The question is which of 13 crystals that contain nickel has a density of states near the Fermi level of 1.36 states/eV per atom, within 0.04 states/eV per atom. The density of states near the Fermi level is calculated with PBEsol in SIESTA, one candidate at a time. Before these calculations, the structures had been relaxed with a different method, LDA.

The mean atomic mass of each candidate, known in advance, is listed here.

| candidate | structure | mean atomic mass (u) |
|---|---|---|
| MnCoNi3Pt3 | P-4m2 | 109.4 |
| Ni3PtSi4 | R3 | 60.4 |
| CoNi2Pd3 | C2/m | 82.6 |
| FeCoNi4Pt2 | Pmmm | 92.5 |
| NiPtSi2 | Pmc2_1 | 77.5 |
| NiSi | Pnma | 43.4 |
| Ni2PdPtSi2 | P3m1 | 79.2 |
| Co2NiSi6 | P-3m1 | 38.3 |
| Ni2SiGe | Pmc2_1 | 54.5 |
| TiIn2NiO6 | P-6m2 | 43.2 |
| Ti2NiPtSi4 | Pm | 57.7 |
| FeNi4PdPt2 | Pmmm | 98.4 |
| CoNiRuSi6 | P3m1 | 43.0 |

A rule of thumb from earlier work on crystals that contain nickel: where the mean atomic mass is higher, the density of states near the Fermi level is mostly higher. This guides the choice here. Starting with NiPtSi2, the result is 0.24 states/eV per atom. Too low. A higher mean atomic mass should help, so FeNi4PdPt2 is next, with a mean atomic mass of 98.4 u, and it gives 1.10 states/eV per atom. Drawing a straight line through the last two points, the target sits near a mean atomic mass of 104.7 u. The closest remaining crystal is MnCoNi3Pt3, at 109.4 u, which gives 1.36 states/eV per atom. So this crystal is the one, found after three runs.